Adjusting the volume per atom of HgBiO2 (P6_3/mmc) by varying the pressure

Which pressure brings the volume per atom of HgBiO2 (P6_3/mmc) to 19.60 Å³, within 0.08 Å³, was established by successive PBE calculations with VASP 6.6.1. Only the settings 0, 1.5, 3 and 6 GPa can be examined, as the runs are restricted to these values.

The first calculation, at 0 GPa, gives 20.25 Å³. Because pressure lowers the volume per atom, a result that is too high points to the side of the range where 3 GPa lies, and the run at that setting gave 19.41 Å³.

Since the target falls between the values obtained at 0 GPa and 3 GPa, the setting 1.5 GPa is tried next, yielding 19.81 Å³. Between 1.5 GPa and 3 GPa, two adjacent settings among those available, the result passes through the target of 19.60 Å³ without either one falling within the tolerance. Of these, 3 GPa is closer, at 19.41 Å³, and linear interpolation suggests the target would be met at about 2.3 GPa.